This part of the work searches over biaxial strain in the (0001) plane for TiSiC2 (P3m1) until its band gap matches 2.18 eV to within 0.01 eV, using PBE0 calculations in VASP. Before these calculations, we relaxed all structures with PBE. The available settings are -2, -1, 0, +1 and +2 %, and nothing in between can be run.

First up is the run at +1 %, which gives 2.36 eV. Since the value is too high and one run can't show the direction, we checked +2 % as well, which gives 2.40 eV. That step went the wrong way, so we crossed to the other side, at 0 %. It gives 2.34 eV. The last step helped but did not reach the target, so we continued to -1 %. The result is 2.33 eV. Right direction, not far enough yet. Going on to -2 %, we get 2.18 eV. This is close enough to the target of 2.18 eV, and we stop after five runs.